**Finding the share of Pb replaced by Ag that gives Pb (fcc) the wanted mean nearest-neighbour distance**

Which share of Pb replaced by Ag gives Pb (fcc) a mean nearest-neighbour distance of 2.8761 Å, within 0.0300 Å? Calculations with TPSS in VASP settle this. The workflow accepts only 0, 25, 50, 75 and 100 % as settings, so the answer has to come from this list.

The first run, at 25 %, gives 3.3759 Å. The value is too high. With only one run we cannot tell the direction, so a second run at 50 % follows and gives 3.1298 Å. A straight line through the last two runs reaches the target at about 76 %. The nearest available setting is 75 %, which gives 3.0315 Å. We keep going the same way and try 100 %, which gives 2.8926 Å. That hits the target. The search ends at 100 % with 2.8926 Å, after four runs.

The table below lists every run described above, in the order we made them.

| share replaced (%) | mean nearest-neighbour distance (Å) |
|---|---|
| 25 | 3.3759 |
| 50 | 3.1298 |
| 75 | 3.0315 |
| 100 | 2.8926 |